Matching a required volume per atom within crystals that contain molybdenum

The task is to identify which of 11 crystals that contain molybdenum reaches a volume per atom of 27.4 Å³ within 0.3 Å³. Calculations with rVV10 in the unnamed plane-wave code treat one candidate at a time.

The table below lists each candidate together with its mean atomic mass, which is known beforehand.

| candidate | structure | mean atomic mass (u) |
|---|---|---|
| WMoSe4 | Pmma | 99.3 |
| WMo3Se6S2 | Cm | 84.1 |
| WMoSe2S2 | P3m1 | 83.6 |
| ReMo3Se8 | Pmm2 | 92.2 |
| MoSn3Se8 | P-6m2 | 90.3 |
| ZrWMo2Te8 | Pm | 124.0 |
| Zr2MoSnTe8 | P2/m | 118.2 |
| W3MoTe8 | P-6m2 | 139.0 |
| WMoO6 | Pm | 47.0 |
| MoTeSe | P-6m2 | 100.8 |
| TaWMoS6 | Cm | 72.6 |

Within crystals that contain molybdenum, earlier results link a higher mean atomic mass to a larger volume per atom in most cases. The candidates are chosen accordingly.

The calculation for WMoSe4, taken first, yields 21.4 Å³.

To raise the value, the next candidate is ZrWMo2Te8, with a higher mean atomic mass of 124.0 u. Its result is 27.3 Å³.

This is the crystal that was looked for, and the search ends.